The question is which of 10 crystals of space group P4_2/mnm has a band gap of 3.2 eV, within 0.1 eV. I answer it by calculating the candidates one after another with HSE06 in VASP.

Here are the known values of the mean nearest-neighbour distance for the candidates, taken from earlier calculations.

| candidate | mean nearest-neighbour distance (Å) |
|---|---|
| KO | 2.040 |
| BeO | 1.613 |
| MgTe | 2.779 |
| In3Os | 2.670 |
| MgSe | 2.555 |
| MgS | 2.430 |
| In3Ru | 2.664 |
| NaO | 1.890 |
| Ta2ZnO6 | 1.991 |
| CdS | 2.522 |

To choose the next candidate, I relied on earlier results for crystals of space group P4_2/mnm: in these, a larger mean nearest-neighbour distance mostly comes with a smaller band gap. I started with Ta2ZnO6. Its band gap comes out as 4.4 eV. The value is above the target. I therefore chose KO, with its larger mean nearest-neighbour distance of 2.040 Å, and got 3.2 eV. This is the crystal I was looking for, so the search ends after two runs.